# Adjusting biaxial strain in the (001) plane to reach a chosen minimum direct gap in ZrSiO4 (I4_1/amd)

The question is at which biaxial strain in the (001) plane the minimum direct gap of ZrSiO4 (I4_1/amd) comes to 4.75 eV, within 0.02 eV. The runs use PBEsol in VASP. Runs are possible only at -1.5, -0.75, 0, +0.75 and +1.5 %.

At 0 %, the first run gives 4.95 eV. Too high. With one run, the way to go is unclear. The second run, at +1.5 %, gives 4.74 eV. The result is close enough to the target. No further run is needed.